### Finding the biaxial strain in the (0001) plane that gives Mg2ZnO3 (P-3m1) a set strain normal to the plane

Find, with rigid-ion Morse in LAMMPS, the biaxial strain in the (0001) plane that gives Mg2ZnO3 (P-3m1) a strain normal to the plane of 0.672 % within 0.100 %. Runs are possible only at -2, -1, +1 and +2 %.

The run at -2 % comes out at 1.254 %.

Because a crystal that is stretched in a plane usually gets thinner across it, a value that is too high calls for -1 %. Result: 0.626 %. This is within the tolerance of the target, so the search ends.